We seek the biaxial strain in the (100) plane at which Hg3Bi2S2Cl8 (C2/m) has a volume per atom of 26.4 Å³, to within 0.1 Å³, and determine it with r2SCAN+D3(BJ) calculations in VASP. We are restricted to the settings -0.8, 0, +0.8 and +1.6 %, since these are the only ones for which calculations can be run.

Starting at 0 %, we find 26.6 Å³.

The value so far is too high. Since stretching a crystal usually gives it more volume, the next setting lies on the side that corrects this, and it is -0.8 %. It gives 26.4 Å³. With this result inside the tolerance, the search is complete. It took two runs.